Searching crystals that contain germanium for a target mean nearest-neighbour distance

Among 11 crystals that contain germanium, one with a mean nearest-neighbour distance of 2.9097 Å (tolerance 0.0400 Å) is sought. Each candidate is calculated separately, PET-MAD-S 1.6 in UPET.

Candidates with their known mean atomic mass:

```
candidate	structure	mean atomic mass (u)
HfTiSi3Ge	C2	64
Si9Ge2Sn	Fmm2	43
Si4GeSn5	R3m	78
Li2GeS3	Cc	30
BaGe2P2	I4/mmm	69
Li4GeCS6	Cm	25
InGe	NiAs type	94
GeSn5C2	R3m	86
HfGe2N4	R3m	54
SiGeO4	F-43m	27
HfSi3Ge2N8	Cc	37
```

For crystals that contain germanium, earlier results link mean atomic mass and mean nearest-neighbour distance: where the mean atomic mass is higher, the mean nearest-neighbour distance is mostly larger as well. This sets the order of the search.

The search starts at Li2GeS3, which gives a mean nearest-neighbour distance of 2.2617 Å. Below target. Next is BaGe2P2, with a higher mean atomic mass of 69 u: 2.7203 Å. A linear estimate puts the target at a mean atomic mass of about 85 u. GeSn5C2 comes nearest with 86 u and yields 2.4166 Å. GeSn5C2 went the wrong way despite its mean atomic mass, so the mean atomic mass alone does not decide. Continuing. To bring the value up, InGe is chosen for its higher mean atomic mass (94 u). Result: 2.8886 Å. This crystal meets the target within the tolerance. The search stops here.